At which share of N replaced by C does the formation energy of Ta2N (P-31m) come to −0.9106 eV/atom? The tolerance is 0.0200 eV/atom. Runs are done with MACE-MPA-0 in MACE. The available settings are 0, 33.3, 66.7 and 100 %. No others can be run.

First setting 66.7 %. The value comes out as −0.6849 eV/atom.

This is too high. One run does not show which way to go, so a second run is made at 100 %. It gives −0.5874 eV/atom.

The value moved away from the target. 33.3 %, on the other side, gives −0.7866 eV/atom.

The value moved toward the target but did not reach it. 0 %, further on, gives −0.9071 eV/atom.

This is within the tolerance. The search ends here.